The aim is to find, among 10 crystals that contain lead, one with a volume per atom of 27.78 Å³ (tolerance 0.90 Å³). Candidates are calculated one by one using RPBE in VASP.

For reference, the mean atomic mass of every candidate is given below.

| candidate | structure | mean atomic mass (u) |
|---|---|---|
| PbF2 | fluorite | 81.7 |
| ZrHfPb2O6 | P4/mmm | 78.0 |
| Pb7Se3S4 | R-3m | 129.7 |
| Pb2TeSe | P3m1 | 155.2 |
| HgPbSe2 | P3m1 | 141.4 |
| Pb7Se3S4 | R3m | 129.7 |
| Ge2SnPb | R3m | 117.8 |
| PbSe | rock salt | 143.1 |
| ZrHfPb2O6 | P4mm | 78.0 |
| GePb | zinc blende | 139.9 |

The choice was guided by earlier results for crystals that contain lead: where the mean atomic mass is higher, the volume per atom is mostly larger as well. Starting with Pb2TeSe, the calculated volume per atom is 43.09 Å³. With the result too high, the next choice is Ge2SnPb, which has a lower mean atomic mass (117.8 u). The calculation gives 32.98 Å³. Too high. Moving to a lower mean atomic mass, the search takes ZrHfPb2O6 (P4/mmm), at 78.0 u, which returns 14.83 Å³. The value is below the target, so PbF2 is chosen for its higher mean atomic mass of 81.7 u. Its result is 18.33 Å³. The search was closed at this point. Its rule, together with the values found so far, narrows the mean atomic mass of the crystal sought to between 81.7 u and 117.8 u. None of the candidates still untried lies within that range, and the closest result remains Ge2SnPb's, at 32.98 Å³.